Calculations with EAM in LAMMPS were used to determine at which strain along [100] under uniaxial stress the minimum optical phonon frequency of Al3Cu (C2/m) came to 143.4 cm⁻¹, within 0.8 cm⁻¹. Only the settings -1.2, 0, +1.2 and +2.4 % were available for the runs.

At -1.2 %, the first run gave 158.6 cm⁻¹. At the outermost setting the value was too high. This left the settings on one side only, and of these +1.2 % was taken next. It gave 148.2 cm⁻¹. A linear estimate from the last two runs put the target at about +2.3 %, so the next run was made at the nearest available setting, +2.4 %. It gave 143.0 cm⁻¹. This met the target within the tolerance, which concluded the search.